Candidates among films with (001) faces that contain iodine for a required minimum direct gap

For 11 films with (001) faces that contain iodine, the minimum direct gap is computed one by one with PBEsol using Quantum ESPRESSO, until a value of 2.551 eV within 0.080 eV is found.

Earlier calculations have given the mean nearest-neighbour distance for every candidate. These values are collected below.

| candidate | crystal structure | film | mean nearest-neighbour distance (Å) |
|---|---|---|---|
| PbI2(001) | rutile | 4.7 Å | 2.96 |
| CsI(001) | rock salt | 7.6 Å | 3.75 |
| Cd2P3I(001) | C2/c | 7.4 Å | 2.46 |
| KNa2I3(001) | – | 10 Å, Na at the surface | 3.28 |
| NaI(001) | rock salt | 12.8 Å | 3.16 |
| Rb2KI3(001) | – | 10 Å, Rb at the surface | 3.50 |
| KI(001) | – | 8 Å, K at the surface | 3.38 |
| RbI(001) | – | 8 Å, Rb at the surface | 3.56 |
| NaIO4(001) | I4_1/a | 14.7 Å | 1.91 |
| TlI(001) | – | 8 Å, Tl at the surface | 3.13 |
| Cs2KI3(001) | – | 10 Å, Cs at the surface | 3.50 |

Earlier results for films with (001) faces that contain iodine show that a larger mean nearest-neighbour distance mostly goes with a larger minimum direct gap. This is used to guide the choice of candidates.

The first candidate is Cs2KI3(001), and its minimum direct gap comes out as 3.780 eV. Too high a value calls for a smaller mean nearest-neighbour distance, and PbI2(001), with 2.96 Å, is calculated next, yielding 2.539 eV. This crystal is accordingly taken as the one that was looked for, and no further crystals are examined.